# Finding a crystal with a required density among crystals that contain tin

Our question is which of 10 crystals that contain tin has a density equal to 5.63 g/cm³, within a tolerance of 0.10 g/cm³. We answer it by calculating one candidate at a time, with PBE in GPAW 26.7.0. Before we begin, we collect the known values of mean atomic mass for all candidates in a table.

```
candidate,structure,mean atomic mass (u)
CdSnAs2,P-4m2,95.2
Sn2Pb2TeSe2S,Pmmm,121.2
GeSnSb2Te2Se3,Cm,103.0
MnCu2SnS4,I-4,53.6
LiMgSn,half-Heusler,50.0
ZnSn2Te3,P-3m1,114.3
Si3Ge2SnN8,C2,32.9
Ti3SnO8,P3m1,32.5
ZrHfSn2O8,I-4,52.9
LiTlSnSb2,P-4m2,114.7
```

Earlier results for crystals that contain tin show that those with a higher mean atomic mass mostly have a higher density. We use this trend to guide our choice.

A first calculation is made for Sn2Pb2TeSe2S. The result is 6.85 g/cm³.

We are above the target, so we look for a lower mean atomic mass. The choice falls on CdSnAs2, with 95.2 u, which gives 5.40 g/cm³.

The last two results define a straight line, which reaches the target at a mean atomic mass of approximately 99.3 u. The remaining candidate nearest to this is GeSnSb2Te2Se3, with 103.0 u, and it gives 5.68 g/cm³.

This is the crystal we were looking for, and the search ends here after three runs.